### Picking a crystal from crystals of space group I-4 to match a set band gap

The task is to pick from 10 crystals of space group I-4 one whose band gap is 4.65 eV, to within 0.20 eV. I run HSE03 calculations in the unnamed code for one candidate after another. Before these calculations, I relaxed the crystal structures with PBE. The table lists the mean atomic mass, which I already have for all candidates.

```
candidate  mean atomic mass (u)
In2CdSe4                  93.99
Ga2CdSe4                  81.11
AlCuSiSe4                 62.07
GaInCdSe4                 87.55
ScAsO4                    30.65
CrAsO4                    31.82
SnSiO4                    35.13
BAsO4                     24.95
AlAsO4                    27.65
Zn4SiGeO8                 35.02
```

I choose using a trend from earlier results for crystals of space group I-4: where the mean atomic mass is higher, the band gap is mostly smaller.

My first choice is ScAsO4, which gives 6.09 eV.

Too high. I move to a higher mean atomic mass and choose AlCuSiSe4 (62.07 u), which gives 2.60 eV.

The value is too low, so the next candidate is SnSiO4, with a lower mean atomic mass of 35.13 u. It yields 4.65 eV.

This crystal meets the requirement, and the search ends.